Finding the biaxial strain in the (001) plane that gives Rb2GeSe3 (C2/m) its wanted volume per atom

At which biaxial strain in the (001) plane does the volume per atom of Rb2GeSe3 (C2/m) reach 33.891 Å³, within 0.100 Å³? Calculations with PBEsol in VASP answer this. Only the settings -1.5, 0, +1.5 and +3 % are available for a run, and the search stays within them.

We start at +1.5 % and obtain 34.604 Å³. The current result is too high. Since stretching a crystal usually gives it more volume, the next run moves to 0 %, which gives 33.889 Å³. The search ends here, since the result matches 33.891 Å³ within the tolerance.